### A screen of crystals that contain nitrogen for a chosen density

Using PBE in the unnamed code, we calculate the density of 8 crystals that contain nitrogen one by one until a value of 4.930 g/cm³, within 0.200 g/cm³, is found.

For all candidates, the mean atomic mass is known in advance, as given in the following table.

<table>
<tr><th>candidate</th><th>mean atomic mass (u)</th></tr>
<tr><td>MgSi4N (F-43m)</td><td>25</td></tr>
<tr><td>PN (Pmc2_1)</td><td>22</td></tr>
<tr><td>TiAl3N4 (I4/mmm)</td><td>23</td></tr>
<tr><td>Zr2PdN4 (I4/mmm)</td><td>49</td></tr>
<tr><td>GaN (P4/nmm)</td><td>42</td></tr>
<tr><td>ZnSn2N2 (Cmmm)</td><td>66</td></tr>
<tr><td>Rh3N2 (P-3m1)</td><td>67</td></tr>
<tr><td>TiTa3N4 (Pm-3m)</td><td>81</td></tr>
</table>

For crystals that contain nitrogen, earlier results indicate that the density is mostly higher when the mean atomic mass is higher. The search makes use of this.

We start with Zr2PdN4, which gives 6.944 g/cm³. Since the result is too high, the next candidate should have a lower mean atomic mass. We choose GaN, with 42 u, and obtain 5.150 g/cm³. The value exceeds the target, so we turn to a lower mean atomic mass and calculate MgSi4N (25 u), which yields 2.854 g/cm³. The search ends here without a match for the target of 4.930 g/cm³. The results obtained so far, read alongside the guiding rule, indicate that the wanted crystal should have a mean atomic mass between 25 u and 42 u. No candidate that remains untried has a mean atomic mass in this interval. Of the crystals computed, GaN came closest, with a value of 5.150 g/cm³.